Goal: find the biaxial strain in the (001) plane at which Rb2KInF6 (Fm-3m) has a mean nearest-neighbour distance of 2.3926 Å (±0.0006 Å). All runs used SevenNet-l3i5 in SevenNet. Runs are only available at 0, +1.2, +2.4 and +3.6 %.

At 0 % the result is 2.3884 Å. Stretching a crystal usually moves its atoms apart. With the current value too low, that points to +2.4 %, and the run there gives 2.3966 Å.

A linear estimate from the last two runs points to about +1.2 %, so I ran the nearest setting, +1.2 %: 2.3925 Å. Close enough to 2.3926 Å, so that ends the search after three runs.